# Screening crystals of two elements by minimum direct gap

Target: a minimum direct gap of 2.72 eV, within 0.30 eV. Candidates: 11 crystals of two elements. Each is calculated with HSE06 in Quantum ESPRESSO 7.5, one at a time. Structures were taken from an earlier relaxation with rev-vdW-DF2.

The candidates and their known mean atomic mass are listed here.

| candidate | structure | mean atomic mass (u) |
|---|---|---|
| MoS2 | P6_3/mmc | 53 |
| AlN | P-6m2 | 20 |
| BN | NiAs type | 12 |
| BN | Fmm2 | 12 |
| SiC | P-6m2 | 20 |
| SiC | P6_3/mmc | 20 |
| BN | P-6m2 | 12 |
| BN | P6_3/mmc | 12 |
| AlN | P6_3/mmc | 20 |
| BN | zinc blende | 12 |
| BN | wurtzite | 12 |

For crystals of two elements, a higher mean atomic mass mostly goes with a smaller minimum direct gap. The choice of candidate follows this.

1. BN (zinc blende) is calculated first. The minimum direct gap is 10.49 eV.
2. The value is above the target, so we pick a higher mean atomic mass. AlN (P-6m2) has 20 u and gives 2.86 eV.

This is the crystal sought. The search ends after two runs.